## Setting pressure to obtain a target lattice parameter c for Ti5Si3Ge2 (P2/m)

Runs with r2SCAN in VASP were made to find the pressure at which Ti5Si3Ge2 (P2/m) had a lattice parameter c of 8.12 Å, within 0.01 Å. The workflow allowed runs at 0, 1.5, 3 and 4.5 GPa and at no other settings.

The search began at 0 GPa, which gave 8.16 Å. The current value was too high, and pressure usually shortens the lattice parameters. Accordingly, 1.5 GPa was chosen as the next setting. Its run gave 8.14 Å. A linear estimate from the last two runs put the target at about 3.0 GPa, so the next run was made at the nearest available setting, 3 GPa. It gave 8.12 Å. The result lay close enough to the target of 8.12 Å, so the search stopped here.